# Searching crystals of space group R-3m for a given effective electron mass

Problem: which of the 12 crystals of space group R-3m has an effective electron mass of 0.789 mₑ, to within 0.030 mₑ? The effective electron mass is calculated with r2SCAN+D3(BJ) in VASP, one candidate at a time. The candidates and their minimum direct gaps, as found in earlier calculations, are given in the table.

| candidate | minimum direct gap (eV) |
|---|---|
| K2BrCl | 5.297 |
| Zn3CdCl8 | 4.689 |
| Bi2Te2Se | 0.522 |
| ZrNCl | 2.459 |
| B4PN3 | 3.212 |
| La2GeCl2 | 0.709 |
| KLaO2 | 4.239 |
| RbLaO2 | 3.858 |
| Bi2Te3 | 0.679 |
| As2Te2Se | 0.652 |
| Sb2TeSe2 | 0.580 |
| P2Te2S | 0.827 |

We are guided by earlier results for crystals of space group R-3m: where the minimum direct gap is larger, the effective electron mass is mostly larger as well.

First, La2GeCl2: 0.420 mₑ. The result is too low, so a crystal with a larger minimum direct gap comes next: ZrNCl, with a minimum direct gap of 2.459 eV. It gives 0.807 mₑ. That matches the target within the tolerance, and the search is complete after two runs.